Using PBE in GPAW, the biaxial strain in the (0001) plane was adjusted from run to run to bring the volume per atom of HfMoN2 (P-6m2) to 10.78 Å³, within 0.02 Å³. The available settings are limited to -2, -1, 0, +1 and +2 %.

At -2 %, the starting point, the result is 10.68 Å³. The value so far is too low. Since stretching a crystal usually gives it more volume, the next run used 0 %, which gave 10.91 Å³. A straight line through the last two runs reaches the target at about -1.1 %. The nearest available setting is -1 %, which gives 10.79 Å³. That lies close enough to 10.78 Å³, and the search stops after three runs.